The aim is a minimum direct gap of 1.513 eV for HfSnS4 (P-3m1), within 0.002 eV, by changing the biaxial strain in the (0001) plane. Each setting was calculated with LDA, using GPAW 26.7.0. One thing to be aware of is that the setting cannot be varied freely. Runs are possible at -1.2, 0, +1.2 and +2.4 % and at no other values.

I started at 0 %, which gives 1.443 eV.

This is below the target. With only one point it is not clear in which direction to move, so I tried +2.4 % next, which gives 1.512 eV. This result is within the tolerance, which ends the search.